Searching sheets that contain tellurium for a chosen ionisation energy

This search goes through 10 sheets that contain tellurium to find one with an ionisation energy of 5.631 eV, within 0.030 eV. The ionisation energy is calculated with r2SCAN+rVV10 in VASP 6.6.1, one candidate at a time. The structures used here were relaxed beforehand with a different method, r2SCAN+D3(BJ).

From earlier calculations we already know the band gap of each candidate. The table lists them.

```
candidate,form,band gap (eV)
Al2GaTe3,2 layers,1.9
CrSiTe3,2 layers,0.7
CrGeTe3,single layer,0.7
Bi3SbTe6,single layer,1.1
Bi2Sb2Te5Se,3 layers,0.5
ThTe3,2 layers,0.8
BiSb5Te9,2 layers,0.6
Ga2In4TeSe5,single layer,1.5
BiSb3Te2Se4,single layer,1.1
BiSbTeSe2,2 layers,0.9
```

What do earlier results for sheets that contain tellurium tell us? Mostly, a larger band gap goes together with a higher ionisation energy, and we will let this guide the choice. We begin with CrSiTe3. Its calculated ionisation energy is 5.231 eV. That falls short, so the next candidate is BiSb3Te2Se4, with a larger band gap of 1.1 eV. Its result is 5.773 eV. Next, we draw a straight line through the last two results. It meets the target near a band gap of 1.0 eV, so we take BiSbTeSe2, the closest remaining candidate at 0.9 eV, and get 5.614 eV. This is the crystal we were looking for, so the search is finished.